Which biaxial strain in the (001) plane brings the density of FeNi2MoP2 (Amm2) to 7.667 g/cm³, within 0.020 g/cm³, can be answered with SevenNet-0 calculations in SevenNet, and that is what was done here. The calculations can only be done at -2, -1, 0, +1 and +2 %, not at values in between.

A first calculation at +2 % comes out at 7.638 g/cm³. Because stretching a crystal usually lowers its density, a result that is too low points toward +1 %. Running that setting gives 7.716 g/cm³. The search ends without a match. Between +1 % and +2 %, two adjacent settings, the result passes through 7.667 g/cm³, but neither falls within the tolerance. The nearer of the two is +2 %, giving 7.638 g/cm³, and a linear estimate places the target near +1.6 %.